This section finds the pressure at which the volume per atom of Ru2BiAsO6 (R3) comes to 11.10 Å³, within 0.04 Å³, using calculations with PBEsol in VASP 6.6.1. Calculations are available only at 0, 3, 6 and 12 GPa.

Starting at 0 GPa, the result is 11.55 Å³. The value found up to this point is too high. Pressure lowers the volume per atom, so the search moves to 6 GPa, where the result is 11.07 Å³. This meets the target of 11.10 Å³ within the tolerance, which ends the search.